Which of 10 crystals of four elements has an effective electron mass of 2.2 mₑ, within 0.1 mₑ? The effective electron mass is calculated for one candidate at a time, with r2SCAN+D3(BJ)-ATM in the unnamed code. Before these calculations, the crystal structures had been relaxed with another method, r2SCAN.

From earlier calculations, we already have the minimum direct gap for each candidate:

| candidate | structure | minimum direct gap (eV) |
|---|---|---|
| BeAg2GeS4 | I-4 | 1.96 |
| ZrHf2SnO8 | R3m | 3.61 |
| MgHfIn2O6 | P-3m1 | 1.94 |
| In2SiGeO7 | Cm | 3.19 |
| Sc2SiGeO7 | Cm | 5.18 |
| Ga2SiGeO7 | Cm | 3.57 |
| Al2SiGeO7 | Cm | 4.55 |
| AlInCu2O4 | P-3m1 | 1.83 |
| Sc2AlInO6 | R3 | 4.59 |
| Mg2GeSnO6 | C2/m | 3.20 |

Among crystals of four elements, a larger minimum direct gap mostly goes with a larger effective electron mass. Earlier results show this. We use it to pick the next candidate.

1. For Al2SiGeO7, the first candidate, the calculation gives 0.5 mₑ.
2. Below target, so the search turns to a larger minimum direct gap. Sc2SiGeO7 has 5.18 eV and gives 2.2 mₑ.

It meets the tolerance. This crystal is the answer, found after two runs.